To find at which biaxial strain in the (0001) plane the density of Mn5Si3 (P6_3/mcm) comes to 7.084 g/cm³, within 0.030 g/cm³, we ran calculations with r2SCAN in VASP 6.6.1. The available settings are limited to -3, -1.5, 0, +1.5 and +3 %, and no runs are possible between or beyond them.

At 0 %, the first calculation gives 6.818 g/cm³. With the result too low, the choice of the next setting follows from the fact that stretching a crystal usually lowers its density. Running -3 % gives 7.081 g/cm³. This is within the tolerance, so the search ends here after two runs.